The search covers 10 crystals that contain arsenic. Debye temperature is calculated successively with LDA in CP2K until a value within 8 K of 359 K is found. The candidates and their known mean atomic mass:

| candidate | mean atomic mass (u) |
|---|---|
| In3AsP2 (Imm2) | 80.2 |
| RbAsO3 (cubic perovskite) | 41.7 |
| InSbAsN (P3m1) | 81.4 |
| Al4As3P (R3m) | 45.5 |
| AlGa2As2N (P3m1) | 55.0 |
| AlIn2SbAs2 (P3m1) | 88.0 |
| AlIn2AsP2 (P3m1) | 65.6 |
| Ga4SbAsP2 (P-42m) | 67.2 |
| In2CuAsSe2 (I-4m2) | 87.7 |
| GaAs (NiAs type) | 72.3 |

Among crystals that contain arsenic, a higher mean atomic mass has mostly gone with a lower Debye temperature in earlier results, and the search uses this. For AlIn2AsP2, the first candidate, the calculation gives 323 K. The result falls short of the target. The next choice, Al4As3P, has a lower mean atomic mass of 45.5 u and gives 424 K. Linear estimate from the last two results: mean atomic mass ≈ 58.4 u. Nearest remaining candidate: AlGa2As2N (55.0 u), result 364 K. Search complete: this crystal meets 359 K.